Matching a set effective hole mass across crystals that contain calcium

This entry searches 8 crystals that contain calcium for an effective hole mass of 0.6 mₑ. A deviation of 0.1 mₑ is accepted. Each candidate is calculated in turn with PBEsol in Quantum ESPRESSO.

Earlier calculations give the band gap of each candidate. The table lists these values.

| candidate | structure | band gap (eV) |
|---|---|---|
| CaPb3Se2S2 | R-3m | 0.61 |
| SrCaMg2O8 | P-1 | 2.96 |
| Ca2PbO4 | I4/mmm | 1.50 |
| Ca3ZnO4 | Pm-3m | 1.17 |
| Ca4Te3S | Pm-3m | 1.46 |
| SrCa2F6 | P-3m1 | 6.99 |
| CaMg2Bi2 | P-3m1 | 0.49 |
| CaY2Te2Se2 | P2/m | 0.82 |

Among crystals that contain calcium, a larger band gap mostly goes with a larger effective hole mass. This rule comes from earlier results. It is used to pick the next candidate. For CaPb3Se2S2, the first candidate, the effective hole mass is 0.2 mₑ. The value is too low. The search moves to a larger band gap. For Ca2PbO4, with 1.50 eV, the result is 1.3 mₑ. The linear estimate from the last two results is a band gap of roughly 0.93 eV. CaY2Te2Se2, with 0.82 eV, is the closest of those left, and its result is 0.3 mₑ. If the last two results are joined by a straight line, the target corresponds to a band gap of roughly 1.02 eV. Among those not yet calculated, Ca3ZnO4 (1.17 eV) is nearest, and the result is 1.0 mₑ. No match was found. For the wanted crystal, the band gap should lie between 0.82 eV and 1.17 eV. This follows from the results so far and from the rule that guided the search. No candidate left untried falls between these values. The result nearest to this range was that of CaY2Te2Se2, at 0.3 mₑ.